This section looks for the isotropic strain that brings the volume per atom of InN (wurtzite) to 14.97 Å³ within 0.05 Å³. Each run is a PBEsol calculation in the unnamed code. The available settings are -5.62, -2.54, -1.99, -1.37, -1.1, 0 and +0.52 %. Nothing in between can be computed.

At 0 %, our first calculation gives 15.48 Å³. The result so far is too high. Since a stretched lattice has more volume per atom, the next run uses −1.99 %, which gives 14.57 Å³. Fitting a straight line to the last two points gives about −1.12 %. The closest setting we can use is −1.1 %, with a result of 14.97 Å³. This value is close enough to the target, and we stop after three runs.